For AlGaInP3 (P3m1) we search for the biaxial strain in the (0001) plane that gives an in-plane stress of 3.13 GPa within 0.30 GPa. Each run is a PBEsol calculation in CP2K 2026.2. Runs are possible only at -2, -1, +1 and +2 %.

Our first setting is -2 %. It gives -3.43 GPa. The value so far is too low. Since more stretching needs more tensile stress, the next setting to try is -1 %, which gives -1.61 GPa. A straight line through the last two runs reaches the target at about +1.6 %. The nearest setting we can use is +2 %, and it gives 3.01 GPa. The result lies within the tolerance, and we stop the search at this point.